# Searching crystals that contain oxygen for a chosen band gap

The aim is to find, among 12 crystals that contain oxygen, a crystal with a band gap of 1.37 eV, allowing 0.20 eV. Calculations with WC in Quantum ESPRESSO are done for one candidate after another. Structural relaxation had been carried out beforehand with HSE06, and these structures were used without change. The known mean atomic mass of each candidate is shown below.

| candidate | structure | mean atomic mass (u) |
|---|---|---|
| BiFeO3 | R3c | 62.6 |
| In2O3 | R-3c | 55.5 |
| Ba3ZnN2O | P4/mmm | 74.5 |
| SiGeO4 | I-4 | 27.5 |
| Ba2SnO4 | I4/mmm | 65.3 |
| TiZn2PbO6 | R3 | 48.2 |
| HfTiZn2O6 | R3 | 45.3 |
| Al2O3 | R-3c | 20.4 |
| BaO2 | I4/mmm | 56.4 |
| TiZn2GeO6 | R3 | 34.7 |
| Ga2O3 | R-3c | 37.5 |
| TiZn2SnO6 | R3 | 39.3 |

The choice of candidates is guided by earlier results for crystals that contain oxygen, in which a higher mean atomic mass usually came with a smaller band gap.

A first calculation on HfTiZn2O6 yields 3.12 eV.

Since the value is too high, we move to a crystal with a higher mean atomic mass, namely Ba2SnO4 at 65.3 u. Its result is 2.74 eV.

Being above the target, this result leads us to Ba3ZnN2O, which has a higher mean atomic mass of 74.5 u. The calculation returns 0.42 eV.

Taken together, the results so far and the rule that guided the search place the wanted crystal at a mean atomic mass between 65.3 u and 74.5 u. None of the untried candidates falls in that range, so the search ends here without a match. The closest result came from Ba3ZnN2O, with 0.42 eV.